Calculations with PBE in VASP 6.6.1 were used to determine at which biaxial strain in the (001) plane the volume per atom of Rb2BrCl (P4/mmm) comes to 33.6 Å³, within 0.1 Å³. Runs are available at -1.5, 0, +1.5 and +3 % and at no other settings, which means the setting in question can only be one of these.

Starting at 0 %, the calculation gives 34.5 Å³.

It is known that stretching a crystal usually gives it more volume. With the current value too high, this pointed the search toward −1.5 %, and the run there gave 33.6 Å³. The result is within the tolerance of the target, which concludes the search.